Let's find, for Si3Sn (Fmm2), the biaxial strain in the (010) plane at which the strain normal to the plane is 0.69 %, allowing 0.10 % either way. The calculations are done with PBEsol in GPAW. Here the choice is fixed in advance: a run is possible at -1.5, -0.75, +0.75 and +1.5 % and at no other setting.

Starting with −1.5 %, the result is 1.34 %.

So far the result is too high. We know that a crystal that is stretched in a plane usually gets thinner across it. That points us to +0.75 %, which comes out at −0.69 %.

Put a straight line through the last two results and it crosses the target around −0.78 %. The closest setting on offer is −0.75 %, which gives 0.68 %.

Here the result is inside the tolerance, and the search is done after three runs.

Below is every run from the steps above, kept in the order they happened.

```
strain (%)  normal strain (%)
−1.5                     1.34
0.75                    −0.69
−0.75                    0.68
```